Crystals of space group Pm screened for a given band gap

Calculations with HSEsol in VASP 6.6.1 were made, one candidate at a time, to find which of 15 crystals of space group Pm had a band gap of 3.5 eV within 0.2 eV. The crystal structures had been relaxed with PBEsol beforehand. The table below lists the known mean atomic mass of each candidate.

```
candidate   mean atomic mass (u)
ZrCu2PbS4                     69
ZrCu2PbTe4                   117
Al2Ga2Sb3N                    72
Ga6SbAsP4                     62
MgCd5Se3S3                    77
ScAlN2                        25
Cd4TeSe2S                     96
ZrSi4GeN8                     28
Mg4Te2SeS                     58
Zn4TeSe2S                     72
Si2Ge3SnN8                    36
HfTi3O8                       38
La3Lu4YO12                    70
ZrCu2PbSe4                    93
AlGaAsP                       51
```

The candidates were ordered using earlier results for crystals of space group Pm: in those, a higher mean atomic mass mostly meant a smaller band gap.

1. The search began with ZrSi4GeN8, which gave 3.8 eV.
2. This was too high, so a crystal with a higher mean atomic mass came next: Si2Ge3SnN8, whose mean atomic mass was 36 u. It gave 3.6 eV.

Its result matched 3.5 eV within the tolerance, which made it the crystal looked for.